We determine the pressure at which the density of Be3AlBi2P (P-6m2) reaches 6.3 g/cm³ to within 0.1 g/cm³, using PBE calculations in GPAW. The settings considered here are limited to 0, 2, 4 and 8 GPa.

At 0 GPa, the first run returns 5.9 g/cm³. The result to date is too low. It is established that pressure raises the density, so the search continues with 2 GPa, for which a value of 6.1 g/cm³ is obtained. The last two runs, joined by a straight line, indicate a setting of about 4.0 GPa. The nearest available choice is 4 GPa, returning 6.3 g/cm³. This value meets the target within the tolerance, and no further calculations are required.